Task: among 12 crystals of three elements, find one with a density of 6.054 g/cm³, within 0.300 g/cm³. Each candidate is calculated separately with HISS in the unnamed code.

For every candidate, the mean atomic mass is already available:

| candidate | structure | mean atomic mass (u) |
|---|---|---|
| LaGaO3 | R-3c | 51.3 |
| CoRu5Sn6 | C2/m | 106.4 |
| B2AsP | P-4m2 | 31.9 |
| CaCu2O3 | Pmmn | 35.9 |
| LaY3O6 | Cm | 50.2 |
| Ta2Pd5Ir5 | P2/m | 154.6 |
| CaCuSb | P6_3/mmc | 75.1 |
| V6SnPb | Pm-3 | 78.9 |
| MgZnO2 | P3m1 | 30.4 |
| CoPtO2 | R-3m | 71.5 |
| Cu4AuSn | C2 | 95.0 |
| HfAlNi2 | Heusler | 80.7 |

In earlier results for crystals of three elements, crystals with a higher mean atomic mass mostly show a higher density. That is the rule used here to select candidates.

1. The first candidate is LaGaO3, with a density of 7.353 g/cm³.
2. Too high. A lower mean atomic mass is needed, so CaCu2O3 (35.9 u) is next, giving 4.899 g/cm³.
3. Next, a linear estimate from the last two results gives a mean atomic mass of about 43.1 u, so LaY3O6 (50.2 u) is calculated. It gives 5.891 g/cm³.

Here the search ends, since this is the crystal we wanted.